**Which strain along [110] under uniaxial stress brings ScN (rock salt) to the target volume per atom?**

At which strain along [110] under uniaxial stress does the volume per atom of ScN (rock salt) come to 11.04 Å³, within 0.02 Å³? We answer this with PET-MAD-S 1.6 calculations in UPET. The settings we can compute are limited to -2.4, -1.2, 0, +1.2 and +2.4 %.

The starting point is 0 %, with a result of 11.23 Å³. With the value too high at this point, the physics helps: stretching a crystal usually gives it more volume. Following that, the next setting is -2.4 %, which gave 11.05 Å³. This meets the target of 11.04 Å³ within the tolerance, so no further runs are needed.